This section looks for an elastic constant C12 of 128 GPa, to within 2 GPa, among 9 crystals of space group P3m1. The elastic constant C12 of each candidate is computed separately with PET-OMAD-S in UPET.

The table below lists the volume per atom of each candidate from earlier calculations.

<table>
<tr><th>candidate</th><th>volume per atom (Å³)</th></tr>
<tr><td>GaBSbP</td><td>18.9</td></tr>
<tr><td>Zn3CdSe2S2</td><td>22.1</td></tr>
<tr><td>AlIn3Sb4</td><td>33.1</td></tr>
<tr><td>TaSi5C6</td><td>11.0</td></tr>
<tr><td>SrGaSiH</td><td>18.0</td></tr>
<tr><td>GaIn2SbN2</td><td>18.6</td></tr>
<tr><td>MgZn2S3</td><td>20.3</td></tr>
<tr><td>HfTi2SiC4</td><td>12.9</td></tr>
<tr><td>HfTaNb2C2</td><td>14.3</td></tr>
</table>

Since earlier results for crystals of space group P3m1 mostly pair a larger volume per atom with a lower elastic constant C12, the candidates are chosen accordingly. For the first candidate, AlIn3Sb4, the elastic constant C12 comes out as 32 GPa. This is too low, so a crystal with a smaller volume per atom is next: HfTi2SiC4, with a volume per atom of 12.9 Å³. It gives 127 GPa. This crystal meets the target of 128 GPa within the tolerance, and the search stops.